### Screening crystals that contain caesium for a target formation energy

The question is which of 14 crystals that contain caesium has a formation energy of -2.68 eV/atom, within 0.07 eV/atom. I calculate the formation energy with PBE+U in VASP, one candidate at a time. Earlier calculations give the volume per atom for each candidate, listed below.

```
candidate,volume per atom (Å³)
Cs4MnSn2O7 (P-1),26.2
Cs3LiCrO4 (C2/c),20.7
Cs2Na3CoO4 (Ibam),19.4
Cs4Fe3NiF12 (Im-3m),16.0
Cs2MnHgF6 (I4/mmm),18.5
Cs2FeF4 (I4/mmm),20.4
CsVMnF6 (Imma),17.6
CsFeSnO4 (Imm2),21.6
CsRbMn2F10 (Pmc2_1),17.6
Cs4Mg3CoF12 (R-3m),16.5
Cs3CrF7 (P4/mbm),21.3
Cs2Rb4Mn2O5 (C2/m),25.9
CsVTeO6 (Imma),14.7
Cs3Ni2F9 (P6_3/mmc),18.9
```

I let earlier results for crystals that contain caesium guide the choice. In those, the formation energy is mostly higher where the volume per atom is larger.

First comes Cs4MnSn2O7. Its formation energy is -1.83 eV/atom. That is too high, so I take a crystal with a smaller volume per atom next: CsFeSnO4, whose volume per atom is 21.6 Å³. It gives -1.83 eV/atom. Since the result lies above the target, I pick CsVMnF6, whose volume per atom is smaller at 17.6 Å³. It gives -3.17 eV/atom. A straight line through the last two results puts the target at a volume per atom of about 19.1 Å³. Of the crystals left, Cs3Ni2F9 comes nearest (18.9 Å³), and it gives -2.48 eV/atom. Going by a straight line through the last two results, the target lies near a volume per atom of 18.5 Å³. The closest remaining candidate is Cs2MnHgF6, at 18.5 Å³, which gives -2.64 eV/atom. It falls within the tolerance, so this crystal is the one, found after five runs.